**Search for a wanted heat capacity at 300 K among crystals that contain cadmium**

Out of 9 crystals that contain cadmium, one with a heat capacity at 300 K of 24.84 J/(K·mol of atoms) is wanted, within 0.30 J/(K·mol of atoms). The heat capacity at 300 K of each candidate is calculated separately, with PBEsol in VASP 6.6.1. For each candidate, the volume per atom has been calculated before. These values are collected in the table below.

```
candidate   structure  volume per atom (Å³)
Cd2TeS          P-4m2                29.306
K4CdAsP           R3m                36.305
ZnCdC2O6          R-3                10.360
CdCO3            R-3c                11.490
CdCl2            Pnnm                24.340
CdGeP2          I-42d                22.161
HgCdTe2          P3m1                34.479
LiMgCdPd        F-43m                16.516
BaSrCd4As4       C2/m                25.960
```

The selection is guided by a trend seen in earlier results for crystals that contain cadmium: a larger volume per atom mostly comes with a higher heat capacity at 300 K. A first calculation for Cd2TeS gives a heat capacity at 300 K of 23.90 J/(K·mol of atoms). That is too low. A candidate with a larger volume per atom is needed, so HgCdTe2 (34.479 Å³) comes next and gives 24.48 J/(K·mol of atoms). This is too low, so the next candidate has a larger volume per atom: K4CdAsP, whose volume per atom is 36.305 Å³. It gives 24.88 J/(K·mol of atoms). The result lies within the tolerance, which makes this the crystal the search set out to find.